### Searching crystals of space group F-43m for a crystal with a wanted formation energy

We search 8 crystals of space group F-43m for one with a formation energy of −2.2141 eV/atom (to within 0.0200 eV/atom), calculating candidates one by one with PBEsol in Quantum ESPRESSO.

From earlier calculations, the candidates have the following values of mean nearest-neighbour distance.

```
candidate   mean nearest-neighbour distance (Å)
CsRbW4O12                                2.0761
MnNiRhPb                                 2.6875
Zn2CdPb                                  3.0036
GaNi4CuSe8                               2.3957
MnNiRhSn                                 2.6434
MnNiRhGe                                 2.5456
TaMnAlCo                                 2.5436
CaHfZnIr                                 2.8749
```

Earlier results for crystals of space group F-43m show that those with a larger mean nearest-neighbour distance mostly have a higher formation energy, which guides our choice among them.

The first result, for CaHfZnIr, is −0.3108 eV/atom.

The value is above the target. The next candidate should have a smaller mean nearest-neighbour distance. CsRbW4O12 has 2.0761 Å, and it gives −2.2014 eV/atom.

This is the crystal we were after, which completes the search.